Minimum direct gap as a selection criterion for crystals that contain germanium

From a set of 11 crystals that contain germanium, a crystal with a minimum direct gap of 1.436 eV, allowing a deviation of 0.090 eV, is to be found. Each candidate is calculated individually in VASP 6.6.1 at the PBE level. Known values of the mean atomic mass for the candidates are collected in the table below.

```
candidate	structure	mean atomic mass (u)
Si4GeSnN8	R3m	29.70
SiGe3O8	P2	31.16
KNaGeAs2	Ima2	56.91
LiAgGeO3	Pmm2	39.24
GeSn3O8	P3m1	46.40
ZrGeO4	Cmmm	37.98
ZrHfGe2O8	P2	45.25
Zr3Ge3N8	Imm2	43.12
ZrZn4Si2GeN8	P1	37.10
GeSnO4	P2_12_12	42.56
TiGeO4	P6_3mc	30.75
```

Earlier results for crystals that contain germanium show that those with a higher mean atomic mass mostly have a smaller minimum direct gap. This is used to guide the choice of candidates.

As the first candidate, Si4GeSnN8 is calculated, and its minimum direct gap comes out as 2.181 eV.

This result is above the target, so a crystal with a higher mean atomic mass is taken next: ZrZn4Si2GeN8, whose mean atomic mass is 37.10 u. It gives 2.736 eV.

The calculation of ZrZn4Si2GeN8 does not follow the rule of thumb, as the result moved away from the target. Other factors besides the mean atomic mass are thus involved, and the search continues. A higher mean atomic mass is sought in the next candidate because the last result lies above the target. This leads to GeSn3O8, with 46.40 u, which gives 1.393 eV.

This is within the tolerance around the target of 1.436 eV, so this crystal is the one sought. The search is ended after three runs.